## BaO (NiAs type): finding the biaxial strain in the (10-10) plane that gives the wanted volume per atom

This page records a search for the biaxial strain in the (10-10) plane that brings the volume per atom of BaO (NiAs type) to 20.31 Å³ (tolerance 0.04 Å³), using rigid-ion Morse in LAMMPS. The only settings available for runs are -3, -2, -1 and 0 %.

First run: -1 %, result 20.67 Å³. The result so far is too high. Since stretching a crystal usually gives it more volume, I moved to -2 %, which gives 20.45 Å³.

Drawing a straight line through the last two results puts the target near -2.6 %. So next is -3 %, giving 20.23 Å³. I stopped here without a setting that works. The neighbours -3 % and -2 % give results on either side of 20.31 Å³, and neither falls within the tolerance. -3 % comes closest with 20.23 Å³. Interpolating linearly between them gives about -2.6 %.